**Search among crystals of four elements for a target mean nearest-neighbour distance**

I looked for a crystal among 9 crystals of four elements with a mean nearest-neighbour distance of 2.0609 Å, within 0.0200 Å, calculating the mean nearest-neighbour distance for one candidate at a time with r2SCAN in VASP.

Each candidate's mean atomic mass is known in advance, as shown in the table below.

```
candidate   structure  mean atomic mass (u)
La2AlBiO6      P4/mmm                    61
Al4AgAu2Pt       P2_1                   101
GaB5As3P3        P3m1                    37
AlHgSbS           R3m                    95
Sr2TiGeO6       Fm-3m                    39
Sr3HfSn2S9       Cmmm                    64
ZrPtSn2S8        C2/m                    65
SrGe2PbO6        R-3m                    54
Zr2WSiO8          R3m                    44
```

For crystals of four elements, earlier calculations show that the mean nearest-neighbour distance mostly rises with the mean atomic mass: a higher mean atomic mass usually comes with a larger mean nearest-neighbour distance. This guided my choice.

The mean nearest-neighbour distance of ZrPtSn2S8, the first candidate, is 2.4735 Å. Since the result exceeds the target, the next candidate has a lower mean atomic mass. I took GaB5As3P3 (37 u) and obtained 2.0404 Å. The last two results, joined by a straight line, point to a mean atomic mass of about 38 u. Among those left, Sr2TiGeO6 is closest, at 39 u. It yields 2.0714 Å. This crystal is therefore the one I was looking for.